Calculations with PBEsol in VASP 6.6.1 were used to find the thickness of a film with (001) faces at which the mean nearest-neighbour distance of OsO2 (rutile) is 1.903 Å, within 0.002 Å. Only 6.4, 8, 9.6 and 11.2 Å can be run, and nothing in between.

First run, at 9.6 Å: 1.910 Å. Too high. With a single point the direction is unknown, so a second run at 6.4 Å: 1.882 Å. Since 6.4 Å and 9.6 Å bracket the target, I ran 8 Å in between. Result: 1.903 Å. That is within the tolerance of the target, so the search stops here after three runs.